Question: which of 16 crystals of four elements reaches an effective hole mass of 0.619 mₑ, to within 0.080 mₑ? Candidates are run one after another with PBEsol in SIESTA. From earlier calculations, the candidates have the following values of band gap:

```
candidate   structure  band gap (eV)
Al3Ga2AsP4       Imm2            1.4
GaAgSnS4          I-4            1.4
Al4GeSb2Se      I-42m            0.7
Mg2SiSnAs4        I-4            1.0
In2Ag2TeS3         C2            0.3
AlTlAsP            Cc            0.5
SiGeSnN4           Cm            1.1
Ba4NaSb3O      I4/mcm            0.6
Li2Cu2TeSe       P4mm            0.9
Li2NbBiO6         R-3            1.3
ZnCd3Se2S2         Pm            0.7
La2BrNF2        P-6m2            1.5
ZnIn4CdSe8         C2            0.9
KLaZr2O6         Amm2            3.0
KLi4Ag3S4       P-43m            1.0
Zn3CdSe2S2        R3m            1.4
```

For crystals of four elements, earlier results point to a rule: a larger band gap usually means a larger effective hole mass. That guides the choice of candidates.

First up is Al4GeSb2Se. Its effective hole mass comes out at 0.189 mₑ. That is too low, so next comes a crystal with a larger band gap: SiGeSnN4, at 1.1 eV. It gives 0.654 mₑ. That fits, so the search stops with this crystal.